We seek the strain along [010] under uniaxial stress at which TaNbP2 (Imm2) has a volume per atom of 15.604 Å³, to within 0.010 Å³. The volume per atom is calculated with PBEsol using GPAW. Consider only 0, +1.5, +3 and +4.5 %, since runs at any other setting are not possible here.

We begin at +4.5 % and obtain 15.757 Å³. With the value too high, the next setting is chosen on the side indicated by the fact that stretching a crystal usually gives it more volume. This is +1.5 %, and the result is 15.602 Å³. The target is met at +1.5 %, where the calculation gives 15.602 Å³. This required two runs. Interpolated between the runs, the setting for exactly 15.604 Å³ is about +1.54 %.